Identifying a crystal with the target volume per atom among crystals that contain oxygen

Among 14 crystals that contain oxygen, we look for one with a volume per atom of 15.5 Å³ within 0.4 Å³, calculating candidates one at a time with PBE in VASP 6.6.1. For all candidates, the mean atomic mass is known beforehand and listed below.

```
candidate,structure,mean atomic mass (u)
Ca2SeO,R-3m,43.78
SrO,P6_3/mmc,51.81
Zn4SO3,P3m1,42.70
Zn6O,P-31c,58.33
SrVO3,P4/mmm,37.31
Cu6O,Fm-3m,56.75
In6O,P-62m,100.70
MgZn5O6,P4/mmm,37.27
Na3AlO3,Pm-3m,20.56
Ta2NbO3,R-3m,83.80
SrAlO,P6_3/mmc,43.53
SrTi2O4,spinel,35.34
BaZr2O3,P4/mmm,61.30
BiO,R3m,112.49
```

The choice uses the trend found earlier for crystals that contain oxygen: a higher mean atomic mass mostly comes with a larger volume per atom. We start with Zn4SO3, whose volume per atom comes out as 14.2 Å³. A higher mean atomic mass should raise the result, so SrO (51.81 u) is calculated next, giving 20.8 Å³. A linear estimate from the last two results places the target at a mean atomic mass of about 44.49 u. The closest remaining candidate is Ca2SeO, at 43.78 u, which gives 19.8 Å³. Too high. The next candidate has a lower mean atomic mass: SrAlO, at 43.53 u, gives 19.4 Å³. Based on the results so far and the search rule, the wanted crystal should have a mean atomic mass between 42.70 u and 43.53 u, but none of the untried candidates falls in this range. The closest result was that of Zn4SO3, 14.2 Å³.